Searching crystals that contain tantalum for a target Young's modulus

To identify which of 11 crystals that contain tantalum has a Young's modulus of 70 GPa within 10 GPa, we calculate the candidates one at a time with MACE-MPA-0 in MACE. We collect the volume per atom of the candidates, taken from earlier calculations, in the following table.

| candidate | structure | volume per atom (Å³) |
|---|---|---|
| HfTa2NiO8 | P2 | 11.81 |
| TaNbCrC3 | P3m1 | 10.36 |
| Ta3AlC4 | C2/m | 10.94 |
| Ti2TaAl3Co6 | Pmm2 | 12.77 |
| Ti2TaNbMo4 | P2/m | 16.43 |
| Ta4BrN | P4mm | 16.77 |
| TaNb5N6 | C2/m | 10.91 |
| Hf2TaNbC4 | C2/m | 11.83 |
| Ta3WSi8 | Immm | 14.21 |
| Ta3W3N4 | P4mm | 11.70 |
| TiTaMo2 | C2/m | 16.41 |

For crystals that contain tantalum, earlier results link a larger volume per atom to a lower Young's modulus in most cases, which directs the search.

1. Starting with TiTaMo2, we find a Young's modulus of 185 GPa.
2. Being above the target, this points to a crystal with a larger volume per atom, and Ta4BrN, at 16.77 Å³, yields 65 GPa.

The result identifies this crystal as the one sought.